The biaxial strain in its plane at which the mean nearest-neighbour distance of Ti2Te2SeS (single layer) reaches 2.5267 Å, within 0.0005 Å, is sought by calculations with LDA in CP2K. Calculations can be carried out at -0.5, 0, +0.5 and +1 % and at no other settings.

A first run is made at +0.5 % and gives 2.5337 Å. The value obtained so far is too high. Since stretching a crystal usually moves its atoms apart, -0.5 % was run next, and 2.5267 Å was obtained. With this, 2.5267 Å is reached within the tolerance, and no further setting is tried.